**Looking through crystals that contain gold for a crystal of the right mean nearest-neighbour distance**

Here the search is over 11 crystals that contain gold for a mean nearest-neighbour distance of 2.18 Å, allowing 0.02 Å. The calculations are done one at a time with PET-MAD-S 1.6 in UPET 0.3.1. As a guide, the mean atomic mass of all candidates is listed here.

| candidate | mean atomic mass (u) |
|---|---|
| ZnAu2Sb2 (I4/mmm) | 140.6 |
| LiAu (CsCl type) | 102.0 |
| ScAuC (P6_3mc) | 84.6 |
| AgAu4Pd (P-6m2) | 167.0 |
| LiAuPd2 (Heusler) | 104.2 |
| Cs4Au6S5 (P31m) | 124.9 |
| La3AgAu3Sn4 (Cm) | 144.6 |
| Rb2GaAuF6 (Fm-3m) | 55.2 |
| LaGa3Au (I-4m2) | 109.0 |
| MgAu2GeSe4 (I-42m) | 100.8 |
| InAuPd2Sn2 (P-3m1) | 127.0 |

Earlier results for crystals that contain gold suggest that a higher mean atomic mass usually goes with a larger mean nearest-neighbour distance, and we use that to guide the choice.

The first candidate, LiAu, gives 2.69 Å. Since the result is too high, I moved to a crystal with a lower mean atomic mass, namely Rb2GaAuF6 (55.2 u), which gives 2.19 Å. That is within tolerance, so this crystal is the answer to the search.